### Adjusting pressure to reach a target minimum direct gap for RbLiMgF4 (P4/mmm)

The aim is to find the pressure at which the minimum direct gap of RbLiMgF4 (P4/mmm) reaches 5.731 eV, within 0.010 eV. This is determined with PBEsol calculations in VASP 6.6.1. Runs are available at 0, 2, 4 and 8 GPa and at no intermediate or further settings.

The run at 4 GPa is the first and gives 5.777 eV.

Because the value is too high and one point does not give the direction, the next run is at 2 GPa. The result is 5.729 eV. This is sufficiently close to the target of 5.731 eV, so the search ends after two runs.